We sought the strain along [001] under uniaxial stress at which the volume per atom of Si2SnO6 (C2) reached 14.82 Å³ to within 0.02 Å³, using rigid-ion Morse calculations in LAMMPS 22 Jul 2025. Runs were possible only at -2, -1, 0 and +1 %.

Starting at −2 %, we obtained 14.61 Å³.

Because stretching a crystal usually gives it more volume, and the value so far was too low, we moved to −1 %. It gave 14.70 Å³.

A straight line through the last two runs reached the target at about +0.3 %. The nearest available setting was 0 %, which gave 14.83 Å³.

This was within the tolerance, and the search ended after three runs.

The runs are listed below in the order in which they were done.

```
strain (%)  volume per atom (Å³)
−2                         14.61
−1                         14.70
0                          14.83
```